The aim is a density of 5.664 g/cm³ for InCuSe2 (P-4m2), within 0.007 g/cm³, and the setting to vary is the biaxial strain in the (001) plane. Each run is an r2SCAN calculation in VASP 6.6.1. My calculations are limited to the following settings: -2, -1, 0, +1 and +2 %.

The first run, at +1 %, gives 5.641 g/cm³.

So far the result is too low, and I know that stretching a crystal usually lowers its density. That points me to 0 %. It gives 5.678 g/cm³. No available setting works here. The target of 5.664 g/cm³ falls between the results of the neighbours 0 % and +1 %, and neither is within the tolerance. The closest is 0 % at 5.678 g/cm³. Interpolating linearly, I would expect the target at roughly +0.4 %.